Tuning the in-plane stress of Mg3CdO4 (Pm-3m) by biaxial strain in the (001) plane

For Mg3CdO4 (Pm-3m), we need the biaxial strain in the (001) plane at which its in-plane stress comes to −3.403 GPa within 0.600 GPa. We find it with PBEsol runs in VASP. The available settings are -2, -1, +1 and +2 %, and runs are limited to these.

We start at −2 % and obtain −6.407 GPa. The value so far is too low. Since more stretching needs more tensile stress, the next run uses −1 %, which gives −2.994 GPa. The target of −3.403 GPa is thus met within the tolerance after two runs. Between the runs, an interpolation puts exactly −3.403 GPa at about −1.12 %.